**A search for electronic permittivity among crystals that contain magnesium**

Among 13 crystals that contain magnesium, which one reaches an electronic permittivity of 4.8, within 0.1? Calculations with LDA in VASP 6.6.1 go through them one at a time.

Earlier calculations already give the band gap of each candidate:

\begin{tabular}{lrr}
\hline
candidate & structure & band gap (eV) \\
\hline
MgS & zinc blende & 3.4 \\
MgZnSi2O6 & R3 & 4.8 \\
MgO2 & Pa-3 & 4.0 \\
Mg2TiGeO6 & R3 & 3.3 \\
MgO & zinc blende & 3.7 \\
Mg3ZnO4 & P3m1 & 2.2 \\
MgTiO3 & R-3 & 3.6 \\
MgZrInIr & F-43m & 0.8 \\
MgZn2Se3 & Imm2 & 1.6 \\
MgSe & zinc blende & 2.6 \\
Mg4Te3Se & P3m1 & 1.9 \\
MgTiO3 & P4mm & 2.8 \\
MgTe & zinc blende & 2.4 \\
\hline
\end{tabular}

For crystals that contain magnesium, earlier data suggest the band gap and the electronic permittivity mostly move in opposite directions: a larger band gap usually means a lower electronic permittivity. This steers the search.

The first candidate is MgO, with an electronic permittivity of 3.0. Since the value falls short, we turn to Mg2TiGeO6, with a smaller band gap of 3.3 eV. The result is 4.3. That is too low, so a crystal with a smaller band gap is next: MgTiO3 (P4mm), whose band gap is 2.8 eV. It gives 4.4. Joining the last two results with a straight line suggests a band gap near 0.8 eV. Among those left, MgZrInIr is nearest with 0.8 eV. It comes out at 20.1. By a straight line through the two latest points, the target corresponds to a band gap of about 2.7 eV. We pick MgSe, at 2.6 eV, and get 4.8. This crystal meets the target, so the search is done.